The lattice parameter b of Ge2BiSbTe5 (Cm) depends on the share of Te replaced by Se. We seek the setting that gives 5.95 Å, within 0.02 Å, using calculations with PBEsol in the unnamed plane-wave code. The admissible settings for a run are 0, 20, 60, 80 and 100 %. No other values can be treated.

Starting at 60 %, we obtain 5.85 Å. The result lies below the target. To learn in which direction to move, we make a second run at 0 % and obtain 6.06 Å.

A straight line through the last two runs reaches the target at about 31 %. The nearest available setting is 20 %, which gives 5.94 Å. This lies within the tolerance of the target, and the search ends here after three runs.